We searched for the strain along [110] under uniaxial stress that brought the volume per atom of TiCu (P4/nmm) to 14.315 Å³, within 0.009 Å³, using PET-OMat-S calculations in UPET. Runs could be carried out only at -1.5, -0.75, 0, +0.75 and +1.5 %.

At -0.75 %, the first calculation gave 14.295 Å³. Because stretching a crystal usually gives it more volume, a value that was too low pointed towards +0.75 %. The run at +0.75 % gave 14.386 Å³. With the target lying between the runs at -0.75 % and +0.75 %, the next setting was 0 %. The result was 14.342 Å³. We found no available setting that gave 14.315 Å³ within the tolerance. The target fell between the results of the adjacent settings -0.75 % and 0 %, with -0.75 % the closer at 14.295 Å³. A linear estimate put the crossing near -0.43 %.